The target is a mean nearest-neighbour distance of 2.65 Å, with a tolerance of 0.05 Å, and the candidates are 12 crystals that contain strontium. Their mean nearest-neighbour distance is calculated one by one with PET-OMAD-S in UPET 0.3.1.

The table below lists the candidates together with their mean atomic mass, which is already known.

```
candidate,mean atomic mass (u)
Sr2BBrN2 (R-3m),49
BaSr3Li4P4 (C2/m),46
SrAg5 (P6/mmm),104
Sr2ZrTiO6 (P4/mcc),41
Sr3Ca3Au2Hg2 (Amm2),118
Ba2SrHg3 (P-3m1),161
Sr6GaP5 (P6_3/mcm),63
BaSrBi6 (P4/mmm),185
SrMoS4 (I4_1/a),52
Sr3CaBr2N2 (Pm),61
SrCd3O4 (Pm-3m),61
SrTaP2Cl (Ima2),73
```

Among crystals that contain strontium, earlier results show that those with a higher mean atomic mass mostly also have a larger mean nearest-neighbour distance. This trend guided the choice of candidates. For BaSrBi6, the first candidate, the mean nearest-neighbour distance is 3.52 Å. The value exceeds the target, and the search therefore moves to a lower mean atomic mass. For Sr3Ca3Au2Hg2, with a mean atomic mass of 118 u, the result is 3.16 Å. Since the result lies above the target, the next candidate should have a lower mean atomic mass. This is Sr6GaP5, with 63 u, and its calculation gives 2.75 Å. By a linear estimate from the last two runs, the target lies at a mean atomic mass of about 50 u. The calculation for the nearest remaining candidate, Sr2BBrN2 with 49 u, gives 2.05 Å. This is too low, so a crystal with a higher mean atomic mass is tried next: Sr3CaBr2N2, whose mean atomic mass is 61 u. It gives 2.68 Å. This crystal is therefore the one that was sought, found after five runs.